The goal is the biaxial strain in the (10-10) plane at which Cr2O3 (R-3c) has a volume per atom of 9.799 Å³, to within 0.020 Å³. Each run uses r2SCAN in VASP. The choice of setting is limited to -2, -1, 0, +1 and +2 %.

The first run, at −2 %, gives 9.482 Å³. The value so far is too low. Since stretching a crystal usually gives it more volume, the next setting is −1 %. It gives 9.582 Å³. A straight line through the last two runs reaches the target near +1.2 %. The nearest available setting is +1 %, which gives 9.786 Å³. This meets the target, 9.799 Å³, within the tolerance. The search took three runs.